Using PBE in VASP, the band gap is calculated for candidates from 13 crystals that contain nitrogen in turn until one lies within 0.1 eV of 3.2 eV. All structures had previously been relaxed with LDA.

The following table gives the known mean atomic mass of each candidate.

<table>
<tr><th>candidate</th><th>mean atomic mass (u)</th></tr>
<tr><td>Al4GaInN6 (P3m1)</td><td>31.4</td></tr>
<tr><td>Nb4N3 (I4/mmm)</td><td>59.1</td></tr>
<tr><td>Mo2N (I4_1/amd)</td><td>68.6</td></tr>
<tr><td>Al4InBN6 (P3m1)</td><td>26.5</td></tr>
<tr><td>Zr2Nb3N5 (R-3m)</td><td>53.1</td></tr>
<tr><td>YInN2 (R-3m)</td><td>57.9</td></tr>
<tr><td>BN (wurtzite)</td><td>12.4</td></tr>
<tr><td>YScInN3 (C2/m)</td><td>48.5</td></tr>
<tr><td>TaWCN (Pmn2_1)</td><td>97.7</td></tr>
<tr><td>LiNO3 (R-3c)</td><td>13.8</td></tr>
<tr><td>HfWCN (Pmn2_1)</td><td>97.1</td></tr>
<tr><td>VWCN (Pmn2_1)</td><td>65.2</td></tr>
<tr><td>Sc2AlN3 (Cmcm)</td><td>26.5</td></tr>
</table>

The candidates are crystals that contain nitrogen. For such crystals that contain nitrogen, earlier results link a higher mean atomic mass with a smaller band gap in most cases. The choice relies on this link.

The first candidate is YScInN3, with a band gap of 1.0 eV. To bring the value up, BN is calculated next, with a lower mean atomic mass of 12.4 u. It yields 5.1 eV. Fitting a straight line to the last two points gives a target mean atomic mass near 29.1 u. Al4GaInN6, with 31.4 u, is the nearest candidate left and gives 1.6 eV. Below target. Next is LiNO3, chosen for its lower mean atomic mass (13.8 u), with the result 3.2 eV. This crystal is the one that was looked for, and the search ends here.